We search for the biaxial strain in the (001) plane that brings the density of GaAs (zinc blende) to 5.375 g/cm³ within 0.008 g/cm³, using Tersoff in LAMMPS 22 Jul 2025. The setup permits calculations at -2.4, -1.6, -0.8 and 0 % and at no other settings.

Starting at 0 %, the result is 5.319 g/cm³.

The current result is too low, and stretching a crystal usually lowers its density. The search therefore tries −1.6 % next and obtains 5.426 g/cm³.

The linear estimate from the last two runs puts the target near −0.84 %. We run the closest setting, −0.8 %, and get 5.372 g/cm³.

That result meets the tolerance, and the search ends after three runs.